**Crystals that contain aluminium with a target minimum direct gap: a computational search**

The aim is to find, among 14 crystals that contain aluminium, a crystal whose minimum direct gap equals 3.7 eV to within 0.2 eV. Candidates are evaluated successively by HSEsol calculations with VASP. Structural relaxation preceded the present calculations and was carried out with HSE06. Known values of mean atomic mass for the candidates are given below.

| candidate | mean atomic mass (u) |
|---|---|
| ZnAlNO (Pca2_1) | 31 |
| NbAlO4 (P2_12_12) | 31 |
| Al2CuAuSe4 (I-4) | 79 |
| Al2CuAgTe4 (I-42m) | 92 |
| Al4GaAsP4 (Cm) | 38 |
| AlBiO3 (Cm) | 57 |
| AlN (wurtzite) | 20 |
| InAlN2 (Pna2_1) | 42 |
| AlAgTe2 (I-42d) | 98 |
| Sr2TaAlO6 (Fm-3m) | 48 |
| Al4Sb2AsP (Cm) | 57 |
| Sr2VAlO6 (Fm-3m) | 35 |
| Sr2NbAlO6 (Fm-3m) | 39 |
| CaAl2O4 (P2_1/m) | 23 |

For crystals that contain aluminium, prior data suggest that the mean atomic mass and the minimum direct gap move in opposite directions: a higher mean atomic mass mostly coincides with a smaller minimum direct gap. This relation is used to guide the search. The search starts with Al2CuAgTe4, which gives 1.4 eV. The result being too low, the search proceeds to AlBiO3, whose mean atomic mass of 57 u is lower. It returns 3.8 eV. This crystal is therefore the one sought, and the search ends after two runs.